The task is to find a crystal with an elastic constant C12 of 103.49 GPa, within 8.00 GPa, among 12 crystals of three elements. Each candidate is calculated separately with PBEsol in the unnamed code.

The table below lists the volume per atom of each candidate, as known from earlier calculations.

| candidate | structure | volume per atom (Å³) |
|---|---|---|
| Pt2RhIr | P3m1 | 14.45 |
| LaRuC | P4/nmm | 18.81 |
| CoPtCl6 | R-3 | 19.91 |
| Ta3AlC | Pm-3m | 15.36 |
| YTaC2 | R-3m | 12.84 |
| InTlTe2 | I4/mcm | 31.48 |
| Zn6Se5S | R3 | 21.81 |
| Na6CdI8 | Fm-3m | 34.53 |
| Y3Zn2Ag | P4/mmm | 22.14 |
| GaIn3N4 | R3m | 14.46 |
| Ac2ZnHg | Heusler | 29.90 |
| Si3Ge4Pb | R3m | 23.48 |

Among crystals of three elements, a larger volume per atom has in earlier results mostly gone together with a lower elastic constant C12. The search draws on this tendency.

1. For Pt2RhIr, the first candidate, the calculation yields 218.94 GPa.
2. This is too high, so a crystal with a larger volume per atom comes next. It is Si3Ge4Pb, with a volume per atom of 23.48 Å³, and it gives 43.16 GPa.
3. The last two results define a straight line. It reaches the target at a volume per atom of roughly 20.38 Å³, so CoPtCl6, at 19.91 Å³, is next. Its value is 15.28 GPa.
4. Against the rule of thumb, CoPtCl6 lies further from the target than before. The volume per atom is therefore not the only influence. The search goes on. Since the value is too low, the next candidate should have a smaller volume per atom. For GaIn3N4 (14.46 Å³), the result is 101.22 GPa.

With this result the target is met within the tolerance. This crystal is the answer, and the search took four runs.